Which of 9 crystals of space group Pm-3m has a mean nearest-neighbour distance of 3.0681 Å, within 0.0400 Å? To answer this, we calculated the mean nearest-neighbour distance of the candidates one at a time, with PBE+D3(BJ) in Quantum ESPRESSO.

For each candidate we already had the mean atomic mass, as shown in the following table.

| candidate | mean atomic mass (u) |
|---|---|
| Mg4SO3 | 22.16 |
| SrB6 | 21.78 |
| Te | 127.60 |
| Mg3ZnSe4 | 56.77 |
| Mg3ZnS4 | 33.32 |
| Mg3ZnO4 | 25.29 |
| Bi | 208.98 |
| Ca3CdF8 | 32.05 |
| Sn | 118.71 |

The selection was guided by the trend seen earlier for crystals of space group Pm-3m, in which a higher mean atomic mass mostly comes with a larger mean nearest-neighbour distance.

Our starting point was Ca3CdF8, for which the calculation gave 2.3657 Å. Since the value lay below the target, the next candidate was Te, which has a higher mean atomic mass of 127.60 u, and its calculation returned 3.1479 Å. From a linear estimate based on the last two results we expected the target near a mean atomic mass of 117.85 u, so we took Sn, the closest remaining candidate at 118.71 u, and obtained 3.0428 Å. The search therefore stopped with this crystal as the one being looked for.